Screening crystals that contain gallium for a target minimum direct gap

We have 12 crystals that contain gallium and want the one with a minimum direct gap of 0.64 eV, allowing 0.10 eV. The minimum direct gap is calculated with SCAN in VASP 6.6.1 for one candidate at a time.

We start from the mean nearest-neighbour distance of each candidate, which earlier calculations provide. The values are collected below.

| candidate | structure | mean nearest-neighbour distance (Å) |
|---|---|---|
| YGa3InN5 | Imm2 | 2.141 |
| Ga3InAs4 | P-4m2 | 2.483 |
| AlGaIn2N4 | P-4m2 | 1.993 |
| Ga2CdS4 | spinel | 2.471 |
| ScAl2Ga2N5 | R3m | 1.930 |
| GaP | wurtzite | 2.358 |
| GaAlSb2 | P3m1 | 2.658 |
| Al2GaInN4 | Pm | 1.922 |
| YScGa2N4 | I-4 | 2.025 |
| AlGaInAs3 | P3m1 | 2.477 |
| GaBN2 | R3m | 1.649 |
| ScGaInN3 | P3m1 | 2.210 |

Earlier results tell us something useful here: among crystals that contain gallium, the minimum direct gap is mostly smaller when the mean nearest-neighbour distance is larger. The choice of candidates follows this trend. Our first run is for Ga2CdS4, which gives 2.14 eV. That is too high, so the next candidate should have a larger mean nearest-neighbour distance: GaAlSb2, with 2.658 Å. It gives 0.25 eV. The result is below the target. We therefore pick a crystal with a smaller mean nearest-neighbour distance, Ga3InAs4 (2.483 Å), and get 0.35 eV. That is too low, so the next candidate should have a smaller mean nearest-neighbour distance: AlGaInAs3, with 2.477 Å. It gives 0.40 eV. This is where the search stops without a match. Going by the results so far and the rule we used to pick candidates, the crystal we want should have a mean nearest-neighbour distance between 2.471 Å and 2.477 Å. None of the untried candidates falls in that window. The closest we got was AlGaInAs3, with 0.40 eV.